For Hf3Ti2Ga3 (P6_3/mcm), which biaxial strain in the (0001) plane brings the mean nearest-neighbour distance to 2.688 Å, within 0.002 Å? Each trial is a PBEsol calculation in the unnamed code. The available settings are -1.6, -0.8, 0, +0.8 and +1.6 %. There are no runs at any other setting.

We start at 0 %. That gives 2.713 Å. We know that stretching a crystal usually moves its atoms apart. With the current value too high, that points to -0.8 %, and the run there gives 2.702 Å. On a straight line through the last two results, the target sits at about -1.82 %. At -1.6 %, the nearest setting, we get 2.687 Å. Inside the tolerance. The search finishes after three runs.

The table lists every run described above, in the order in which they were made.

| strain (%) | mean nearest-neighbour distance (Å) |
|---|---|
| 0 | 2.713 |
| -0.8 | 2.702 |
| -1.6 | 2.687 |